The aim is to establish the strain along [0001] under uniaxial stress for which the density of Li2HfWO6 (R3) lies within 0.005 g/cm³ of 7.147 g/cm³. To this end, runs at several settings were made with PBE in VASP. Calculations can be performed only at the following settings: 0, +1.2, +2.4 and +3.6 %.

The initial run is made at 0 %. It gives 7.186 g/cm³. At this stage the result is too high. It is known that stretching a crystal usually lowers its density, and the search therefore moves to +1.2 %, where the value is 7.150 g/cm³. This result agrees with the target of 7.147 g/cm³ within the tolerance, and the search ends after two runs.